### Matching the uniaxial stress of AlCu (P-1) to a target by changing the strain along [001] under uniaxial stress

This section finds the strain along [001] under uniaxial stress that gives AlCu (P-1) a uniaxial stress of -4.15 GPa. The tolerance is 0.40 GPa. r2SCAN calculations in VASP are used. Runs are possible only at -2, -1, +1 and +2 %.

A first calculation at -1 % yields -2.23 GPa. The current result is too high. It is known that more stretching needs more tensile stress. This points to -2 %, which gives -4.30 GPa.

The value -4.30 GPa at -2 % meets the target of -4.15 GPa. This took two runs. An interpolation between runs puts the exact value of -4.15 GPa at about -1.93 %.